We want the share of Ti replaced by Ta at which TiB2 (P6/mmm) has a density of 10.11 g/cm³, give or take 0.40 g/cm³, and find it with PET-OMAD-S in UPET. The set of possible runs is fixed: 0, 33.3, 66.7 and 100 %.

At 100 %, the first value obtained is 12.41 g/cm³. The first setting tried sits at the edge of the range, and the result was too high. Only settings on one side are left to try. 66.7 % comes next and yields 9.95 g/cm³. That is close enough to the target of 10.11 g/cm³, and the search stops after two runs. By interpolation between the runs, exactly 10.11 g/cm³ would fall at about 68.9 %.